Strain along [0001] under uniaxial stress needed for the target uniaxial stress of MnCo (WC type)

We look for the strain along [0001] under uniaxial stress at which MnCo (WC type) has a uniaxial stress of -16.7 GPa, within 2.0 GPa. All runs use r2SCAN in GPAW. The available settings are limited to -3, -1.5, +1.5 and +3 %.

Starting at -1.5 % gives -8.0 GPa. It is known that more stretching needs more tensile stress. With the value too high, the next setting is -3 %, and it gives -16.3 GPa. This is within tolerance of the target, so the search ends.